## Selection among crystals of three elements of a crystal with a prescribed minimum direct gap

The aim is to identify, among 12 crystals of three elements, one with a minimum direct gap of 4.4 eV within 0.2 eV. The candidates are calculated one after the other with PBEsol in SIESTA. The geometries had been obtained in advance by relaxation with r2SCAN.

The candidates are listed below together with their mean atomic mass, which is already known.

| candidate | mean atomic mass (u) |
|---|---|
| Si3GeO8 (P1) | 23.74 |
| K3TaO8 (I-42m) | 35.52 |
| MgSO4 (Cmcm) | 20.06 |
| NbAlO4 (Pbcn) | 30.65 |
| Cd5SeS4 (R3m) | 76.93 |
| Al3GaP4 (Cm) | 34.32 |
| MgZn4O5 (C2/m) | 36.58 |
| NbCuO3 (C2/m) | 40.89 |
| AlBiO3 (R3c) | 56.79 |
| LaNbO4 (Cmmm) | 49.30 |
| CsLuS2 (R-3m) | 93.00 |
| Pb6Te5Se (P-3m1) | 163.35 |

The selection makes use of the observation, from earlier results for crystals of three elements, that a higher mean atomic mass is mostly accompanied by a smaller minimum direct gap. For the first candidate, LaNbO4, the calculation gives 2.3 eV. The value is too low. The next candidate is therefore Si3GeO8, whose mean atomic mass is lower, at 23.74 u, and for which 5.2 eV is obtained. A linear estimate from the last two results puts the target at a mean atomic mass of about 30.79 u. The closest remaining candidate is NbAlO4 (30.65 u), for which 2.7 eV is obtained. The search closes without a crystal being identified. From the values computed so far and from the guiding rule, a mean atomic mass between 23.74 u and 30.65 u is indicated for the sought crystal. No candidate that remains untried lies within this range. The nearest value, 5.2 eV, was found for Si3GeO8.